# Determination of the strain along [001] under uniaxial stress yielding a specified density for LaFeSi (P4/nmm)

Calculations with r2SCAN in the unnamed plane-wave code were used to find the strain along [001] under uniaxial stress at which LaFeSi (P4/nmm) attains a density of 6.352 g/cm³, within 0.010 g/cm³. Calculations can be performed only at the following settings: -4.5, -3, -1.5 and 0 %.

The first run, at 0 %, gave 6.136 g/cm³.

The result up to this point was too low. This, together with the fact that stretching a crystal usually lowers its density, led to -1.5 % being calculated next, and 6.207 g/cm³ was obtained.

A linear estimate from the last two runs places the target near -4.6 %. The run was made at -4.5 %, the closest setting available, and gave 6.347 g/cm³.

The target of 6.352 g/cm³ was thus met within the tolerance, and no further runs were made.

In the following table, each run is listed in the order of its execution.

\begin{tabular}{lr}
\hline
strain (\%) & density (g/cm³) \\
\hline
0 & 6.136 \\
-1.5 & 6.207 \\
-4.5 & 6.347 \\
\hline
\end{tabular}